Crystals that contain aluminium screened for a wanted band gap

Among 12 crystals that contain aluminium, we looked for a band gap of 7.887 eV, within 0.200 eV. The band gap was computed with HSE06@PBE in GPAW for one candidate at a time. The crystal structures had been relaxed beforehand with PBE. The mean atomic mass of each candidate is known and given in the table.

| candidate | structure | mean atomic mass (u) |
|---|---|---|
| AlInO3 | R3c | 37.96 |
| Al3InN4 | P3m1 | 31.47 |
| Al2Ga2InSb4As | Cm | 87.02 |
| SrHfAl2O6 | R32 | 41.61 |
| AlIn5P6 | Cm | 65.58 |
| NaLiAl2S4 | P3m1 | 26.52 |
| GaAl3N4 | P-43m | 25.84 |
| LiAlO2 | R-3m | 16.48 |
| SrZrAl2O6 | P4/mmm | 32.88 |
| AlInSbAs | Pmn2_1 | 84.62 |
| Al3Ga3AsP5 | P1 | 43.33 |
| Al3Ga3AsP5 | Pmm2 | 43.33 |

Earlier results for crystals that contain aluminium show that those with a higher mean atomic mass mostly have a smaller band gap. We used this to guide the choice. For AlIn5P6, the first candidate, the band gap is 1.491 eV. The result falls short of the target. LiAlO2, with its lower mean atomic mass of 16.48 u, gives 7.947 eV. It is therefore the crystal we were looking for. The search took two runs.